### Share of Cl replaced by I and the mean nearest-neighbour distance of LiCl (rock salt)

The search described here concerns the share of Cl replaced by I at which the mean nearest-neighbour distance of LiCl (rock salt) attains 2.54 Å, allowing a deviation of 0.01 Å. It relies on calculations with r2SCAN, run in VASP 6.6.1. Calculations can be performed only at the following settings: 0, 12.5, 87.5 and 100 %.

At 12.5 %, the first run produces a value of 2.57 Å.
As the value is too high and the direction of change is not yet known, a second run at 100 % is performed, with a result of 3.00 Å.
Since the last change led away from the target, a setting on the other side, 0 %, is tried next. It gives 2.55 Å.
The result is therefore close enough to the target of 2.54 Å, and the search ends after three runs.